Out of 10 crystals that contain tantalum, one is sought whose Debye temperature equals 367 K within 20 K. The Debye temperature is computed candidate by candidate with MACE-MPA-0 in MACE. The following table gives the known mean atomic mass of each candidate.

```
candidate     structure  mean atomic mass (u)
ZrHfTa2Nb2N6         Cm                 75.12
ZrTaSiC          P4/mmm                 78.07
Ta4Nb2C3             Cm                105.07
Ta2P3             P-6m2                 90.96
DyTaO4             P2/c                 67.91
TaMoC2           P4/mmm                 75.23
TaNb4N5            Amm2                 62.26
TaAu3Te2S2         Cmm2                136.40
Ta2MoSi6         I4/mmm                 69.60
LaScTa2Se8           Cm                 98.13
```

For crystals that contain tantalum, the Debye temperature has mostly decreased as the mean atomic mass increased in earlier results. The choice of the next candidate follows this pattern.

The search starts with LaScTa2Se8, which gives 177 K. This result is too low. A crystal with a lower mean atomic mass is taken next. This is ZrHfTa2Nb2N6, with a mean atomic mass of 75.12 u, and it gives 567 K. A straight line through the last two results puts the target at a mean atomic mass of about 86.92 u. Of the remaining candidates, Ta2P3 comes nearest, with 90.96 u. It gives 357 K. This crystal is therefore the one sought, and the search ends.